# Choosing the biaxial strain in the (10-10) plane that gives MgZnO2 (P3m1) its target mean nearest-neighbour distance

Find the biaxial strain in the (10-10) plane that brings the mean nearest-neighbour distance of MgZnO2 (P3m1) to 2.051 Å within 0.002 Å. Calculations use rigid-ion Morse in LAMMPS. We may carry out runs at -3, -2, -1 and 0 % and at no intermediate or additional settings.

At 0 % the result is 2.099 Å. So far the result is too high, and stretching a crystal usually moves its atoms apart. This points to -1 %, where we obtain 2.083 Å.

Linearly, the target would lie at about -3.0 %. The closest setting available is -3 %. It gives 2.052 Å. This falls within the tolerance, which ends the search.